At what biaxial strain in its plane does the band gap of SnSe (single layer) come to 0.62 eV, within 0.01 eV? To find out, we ran LDA calculations in CP2K at several settings. Runs are only possible at the following settings: 0, +0.75, +1.5 and +2.25 %.

At +2.25 %, the first calculation yields 0.86 eV. Since the extreme setting we began with gave a value that was too high, the search could only proceed in one direction. Running +0.75 % next gave 0.72 eV. From a straight line through the previous two points, the target should lie at roughly -0.32 %. Running at the nearest setting, 0 %, gives 0.62 eV. With that, the result sits within the tolerance of the target, and the search closes after three runs.